Identifying a crystal with a target volume per atom among crystals of space group Pmm2 that contain iodine

Which of 9 crystals of space group Pmm2 that contain iodine has a volume per atom of 28.867 Å³, within 0.600 Å³? We calculated the volume per atom with MACE-MPA-0 in MACE 0.3.16, one candidate at a time.

The known values of the mean atomic mass for the candidates are given in the following table.

```
candidate,mean atomic mass (u)
SrHgPI,111.52
CaZnAsI,76.82
BaZnAsI,101.13
CaMgAsI,66.55
SrCaPI,71.39
MgZnPI,61.89
CaCdAsI,88.58
MgNiPI,60.22
MgCoPI,60.28
```

Earlier results establish a tendency within crystals of space group Pmm2 that contain iodine: those with a higher mean atomic mass mostly have a larger volume per atom. The candidates were chosen with this in mind. The calculation for BaZnAsI, taken first, gives 40.053 Å³. To lower the result, we selected a crystal with a lower mean atomic mass: SrCaPI, at 71.39 u. Its calculation yields 43.135 Å³. The outcome for SrCaPI does not follow the rule of thumb, suggesting that the mean atomic mass accounts for only part of the variation. With the value above the target, the search moved to MgNiPI, a crystal with a lower mean atomic mass (60.22 u), which gives 25.103 Å³. Fitting a straight line to the last two points, the target corresponds to a mean atomic mass near 62.55 u. MgZnPI, at 61.89 u, is the nearest candidate left and yields 28.665 Å³. As this value matches the target within the tolerance, the search ends with this crystal, after four runs in total.